Exercise: which of 13 crystals that contain vanadium has a volume per atom of 12.227 Å³, within 0.600 Å³? The volume per atom is calculated with LDA in VASP, one candidate at a time. The mean atomic mass of each candidate is already known. It is listed below.

| candidate | mean atomic mass (u) |
|---|---|
| VMoSi2 (Pmmm) | 50.77 |
| VGaAg2Te4 (I-4) | 105.85 |
| TaVC2 (P4/mmm) | 63.98 |
| TaVGe (P3m1) | 101.51 |
| TiVC2 (R-3m) | 30.71 |
| VBiP2Br2 (P-6m2) | 80.28 |
| V2Si3CN4 (R-3m) | 25.42 |
| TaVSi (P3m1) | 86.66 |
| Na2TaVO6 (R3) | 37.39 |
| ZrHfVN3 (P-3m1) | 60.45 |
| MgV2CdO7 (C2) | 31.87 |
| VAlO4 (Cmcm) | 23.65 |
| V2WO8 (Cmm2) | 37.61 |

What do earlier results tell us? For crystals that contain vanadium, the volume per atom is mostly larger when the mean atomic mass is higher. We pick candidates with this in mind. First we calculate TiVC2. This gives 9.092 Å³. The result lies below the target. So we turn to VMoSi2, which has a higher mean atomic mass of 50.77 u. Its value is 13.158 Å³. Fit a straight line to the last two results. The target then lies at a mean atomic mass of roughly 46.18 u. So we take V2WO8, whose mean atomic mass is 37.61 u. It gives 12.385 Å³. This is the crystal sought. We found it after three runs.